We run VASP with PBEsol at several values of the biaxial strain in the (111) plane until the in-plane stress of Fe5Co3 (Im-3m) lies within 1.0 GPa of 6.8 GPa. Runs are possible only at -3, -1.5, +1.5 and +3 %, and the search therefore stays within this set.

Starting at -1.5 %, we find -7.3 GPa. So far the value is too low. We know that more stretching needs more tensile stress. The next run therefore uses +1.5 % and returns 6.6 GPa. The value falls within the tolerance. We stop the search.